# Finding the biaxial strain in the (0001) plane that gives SiC (R3m) the mean nearest-neighbour distance I want

Which biaxial strain in the (0001) plane brings the mean nearest-neighbour distance of SiC (R3m) to 1.895 Å, within 0.001 Å, can be answered with PBEsol calculations in VASP, and that is what was done here. Runs are only possible at -3, -1.5, 0, +1.5 and +3 %, so the answer has to come from one of those settings.

A first calculation at 0 % comes out at 1.887 Å. At this point the result is too low. We know that stretching a crystal usually moves its atoms apart, so the search moves to +3 %, and that run gives 1.895 Å. That meets the target within the tolerance, so we can stop here.